### Finding the biaxial strain in the (0001) plane that gives Al5As3P2 (R3m) a set band gap

We sought the biaxial strain in the (0001) plane at which the band gap of Al5As3P2 (R3m) reached 1.47 eV to within 0.01 eV, using PBE calculations in VASP. Runs were possible only at -1, -0.5, 0, +0.5 and +1 %.

We started at 0 %, which gave 1.40 eV. As the value was too low and the direction unclear, we made a second run at +0.5 %. The result was 1.44 eV. A straight line through the last two runs reached the target at about +0.88 %. The nearest available setting was +1 %, which gave 1.47 eV. This met the target of 1.47 eV within the tolerance after three runs in total.